Among 8 crystals that contain titanium, we look for one with a formation energy of -3.2529 eV/atom within 0.1000 eV/atom, calculating candidates one at a time with PBEsol in Quantum ESPRESSO.

From earlier calculations, the candidates have the following volumes per atom.

```
candidate   structure  volume per atom (Å³)
Ti6AlInC2       Fm-3m                  14.5
ScTi3O4          Cmmm                   9.7
TiW2MoGe8          Pm                  15.7
TiAl2Mo3C2       P3m1                  13.1
Li2TiNiS4        P2/m                  15.2
Ti2CuAg          P4mm                  15.1
BaCaTi2O6         R3m                  12.2
TiGe            P2_13                  15.9
```

Among crystals that contain titanium, a larger volume per atom has mostly gone with a higher formation energy in earlier results. The choice is guided by this.

1. For the first candidate, Li2TiNiS4, the formation energy is -1.0969 eV/atom.
2. Too high. The next candidate has a smaller volume per atom: BaCaTi2O6, at 12.2 Å³, gives -3.2042 eV/atom.

It is thus the crystal sought, identified after two runs.